I search 10 germanium-doped crystals that contain phosphorus for a substitution energy of 0.4 eV, within 0.1 eV. Each candidate gets its own PBEsol calculation in VASP 6.6.1.

From earlier calculations, the candidates have the following values of change in volume per atom.

| candidate | crystal structure | defect | change in volume (%) |
|---|---|---|---|
| Ru4AsP | P4mm | Ge-doped, cell of 24 atoms | −0.09 |
| GaIn5As5P | P3m1 | Ge-doped, cell of 36 atoms | −0.04 |
| In5BP2N4 | P3m1 | Ge-doped, cell of 36 atoms | −1.17 |
| K2Be2AsP | P-6m2 | Ge-doped, cell of 24 atoms | 0.70 |
| In5As2P3 | R3m | Ge-doped, cell of 30 atoms | 0.01 |
| Ga4AsP3 | R3m | Ge-doped, cell of 32 atoms | 0.81 |
| Ti2SbP | P6_3/mmc | Ge-doped, cell of 32 atoms | −1.10 |
| HfPN3 | Amm2 | Ge-doped, cell of 30 atoms | 2.23 |
| Ga3PN2 | P3m1 | Ge-doped, cell of 36 atoms | 0.63 |
| Al4AsP3 | R3m | Ge-doped, cell of 32 atoms | 0.18 |

Among germanium-doped crystals that contain phosphorus, a larger change in volume per atom mostly goes with a higher substitution energy, according to earlier results. That guides which candidate I try.

First comes Ge-doped GaIn5As5P. Its substitution energy is 1.1 eV. Too high, so I move to a smaller change in volume per atom. Ge-doped Ti2SbP has −1.10 % and comes out at 0.4 eV. This lies within the tolerance, so the search ends with this crystal after two runs.